Calculations with PBEsol, performed in VASP, were used to establish at which strain along [100] under uniaxial stress the transverse strain of CoNi2PdGe4 (Pm) came to 0.320 % within a tolerance of 0.070 %. No settings other than -1.5, -0.75, +0.75 and +1.5 % could be used for the runs.

At +0.75 %, the initial calculation yielded -0.320 %. The current value was too low, and because a crystal that is stretched in one direction usually shrinks across it, the search turned to the side this implied. At -0.75 % the result was 0.326 %.

As this was within the tolerance, the search stopped at that point. Exactly 0.320 % would be reached, by interpolation between the runs, at about -0.736 %.